Find, among 10 crystals that contain silicon, one with a shear modulus of 35.8 GPa within 4.0 GPa. Each candidate is calculated in turn with SevenNet-0 in SevenNet. From earlier calculations, the candidates have the following values of volume per atom.

```
candidate    structure  volume per atom (Å³)
V6SiSn            Pm-3                 14.15
Si3Ge3Sn2           Pm                 24.93
ZnSiO3            Pnma                  8.56
ZrTaSi4           C2/m                 15.87
Ni2Pd2SiGe3         Pm                 14.71
Si2GeSnO8         C2/m                  9.53
Co3W3Si2Ge       P-62m                 13.05
Hf3Pd2Si3         Cmcm                 16.76
Si6GeCO16          P-4                 14.04
PdIrSiGe            Pm                 15.72
```

Earlier results for crystals that contain silicon show volume per atom and shear modulus mostly moving in opposite directions: a larger volume per atom, a lower shear modulus. The next candidate is chosen accordingly.

The search begins with Co3W3Si2Ge, giving 47.1 GPa. Since the value is too high, Si6GeCO16 follows, its volume per atom being larger at 14.04 Å³. It yields 33.3 GPa. This is the crystal sought, found after two runs.